We look for a crystal among 11 crystals of space group I4mm whose minimum direct gap is 0.94 eV, to within 0.08 eV. Each candidate is calculated in turn with r2SCAN, using GPAW 26.7.0. Structural relaxation had been done separately, with PBEsol, prior to the calculations reported here.

For all candidates, the mean atomic mass is known in advance. The values are as follows.

```
candidate,mean atomic mass (u)
ZrTiPb2O6,64.9
SrLaGaO4,51.5
YScInN3,48.5
YScAlN3,33.8
ScBiTeO2,82.7
TaNbO5,50.6
ScBiSeO2,73.0
YScGaN3,40.9
HfWO5,63.2
TiWO5,44.5
TaSbO5,54.7
```

The choice of candidates is guided by earlier results for crystals of space group I4mm, in which a higher mean atomic mass mostly came with a larger minimum direct gap.

Starting with ScBiTeO2, we obtain a minimum direct gap of 2.03 eV. This is too high, so a crystal with a lower mean atomic mass is next: ZrTiPb2O6, whose mean atomic mass is 64.9 u. It gives 2.99 eV. Contrary to the rule of thumb, ZrTiPb2O6 lies further from the target than before. So the mean atomic mass does not decide alone, and we go on. To bring the value down, we go to a lower mean atomic mass. The candidate YScAlN3, at 33.8 u, gives 0.91 eV. This crystal is the one sought, and the search ends with three runs in total.